**Matching a required density within a set of crystals of space group Pm that contain phosphorus**

Search over 11 crystals of space group Pm that contain phosphorus for a density of 4.82 g/cm³, to within 0.05 g/cm³. Calculations: GFN1-xTB in tblite, one crystal at a time. Candidates with their known mean atomic mass:

| candidate | mean atomic mass (u) |
|---|---|
| Ga4As2PN | 59.21 |
| Al8As3P5 | 37.22 |
| AlGa7SbAs5P2 | 67.09 |
| In7BAs2P6 | 71.89 |
| AlGa2In3P6 | 58.06 |
| Ga8As3P5 | 58.59 |
| B12BiSb2As3P6 | 41.37 |
| In8As3P5 | 81.14 |
| AlGaInP3 | 50.74 |
| Ga5InSbAs2P3 | 69.00 |
| Al2Ga2As3P | 56.14 |

Within crystals of space group Pm that contain phosphorus, earlier results suggest that a higher mean atomic mass mostly means a higher density. Candidates picked with that in mind.

First candidate: Al8As3P5, density 2.89 g/cm³.

That is below the target. Moved to a higher mean atomic mass with In7BAs2P6, at 71.89 u. Result: 4.81 g/cm³.

This crystal meets the target of 4.82 g/cm³. Search ended after two runs.